### Finding a crystal with the wanted band gap among crystals that contain bromine

This search covers 14 crystals that contain bromine. The goal is a band gap of 1.9 eV within 0.1 eV, and we calculate candidates one at a time using LDA (VWN) in FLEUR. We took structures that had already been relaxed with rev-vdW-DF2. The table below lists the mean atomic mass of each candidate, which is already known.

| candidate | structure | mean atomic mass (u) |
|---|---|---|
| NiBr2 | R-3m | 72.83 |
| PdBr2 | R-3m | 88.74 |
| SnPbBr4 | R-3m | 107.59 |
| InBr | Cmcm | 97.36 |
| CrBr3 | R-3 | 72.93 |
| NiBr2 | CdI2 type | 72.83 |
| ScInPBr | P4mm | 67.66 |
| FeBr2 | CdI2 type | 71.88 |
| PbBr2 | P6_3mc | 122.34 |
| MnZnBr4 | P2/m | 73.32 |
| MnBr2 | CdI2 type | 71.58 |
| SnPbBr4 | C2/m | 107.59 |
| PtBrCl | Cc | 103.48 |
| MnBr2 | C2/m | 71.58 |

In earlier results for crystals that contain bromine, the ones whose mean atomic mass is higher mostly have a band gap that is larger, so the mean atomic mass is a useful guide here.

The search begins with NiBr2 (R-3m). Its band gap is 0.2 eV.

Below the target. SnPbBr4 (R-3m) has a higher mean atomic mass, 107.59 u, and gives 2.0 eV.

This crystal meets the requirement, which finishes the search after two runs.